At which strain along [001] under uniaxial stress does the volume per atom of In2AsP (I-42d) come to 28.025 Å³, within 0.006 Å³? Calculations with PBE in Quantum ESPRESSO are used to answer this. Only the following settings can be computed: 0, +0.5, +1 and +1.5 %.

Starting at 0 %, the result is 27.944 Å³.

So far the result is too low. It is known that stretching a crystal usually gives it more volume. This points to +0.5 % as the next setting, and it gives 27.986 Å³.

Fitting a straight line to the last two results puts the target near +0.96 %. The run is made at +1 %, the nearest available setting, giving 28.028 Å³.

The result lies close enough to the target of 28.025 Å³, so no further run is needed.